Target: a Debye temperature of 421 K within 9 K, among 11 crystals that contain manganese. Each candidate is calculated in turn with PET-OMat-S in UPET. For each candidate, the volume per atom from earlier calculations is as follows.

```
candidate,structure,volume per atom (Å³)
MnFe4Pd3Pt2,Pm,14.1
MnAl2,fluorite,17.2
MnGa2Ir,P4/mmm,14.1
TiMn2Mo,Heusler,13.1
La2MnCoO6,Fm-3m,11.9
MnMo3,R-3m,14.5
MnFeNi5Pd,P4/mmm,11.8
Sr2MnO3,C2/c,16.5
MnNiSb6,C2/m,24.7
YMnGa,P4/nmm,19.8
MnNiC2O6,R-3,10.0
```

Earlier results for crystals that contain manganese show that a larger volume per atom mostly goes with a lower Debye temperature. This guides the choice among the candidates.

Starting with La2MnCoO6 gives 436 K.

The result is too high, so TiMn2Mo follows, with a larger volume per atom of 13.1 Å³. It yields 499 K.

The result for TiMn2Mo moved away from the target, against the rule of thumb, so volume per atom is not all that counts. The search goes on. To bring the value down, Sr2MnO3 with a larger volume per atom (16.5 Å³) is calculated next: 343 K.

The last two results, joined by a straight line, reach the target at a volume per atom of about 14.8 Å³. Of the remaining crystals, MnMo3 with 14.5 Å³ is closest. It gives 416 K.

With the result inside the tolerance of the target, this crystal is the one sought. The search took four runs.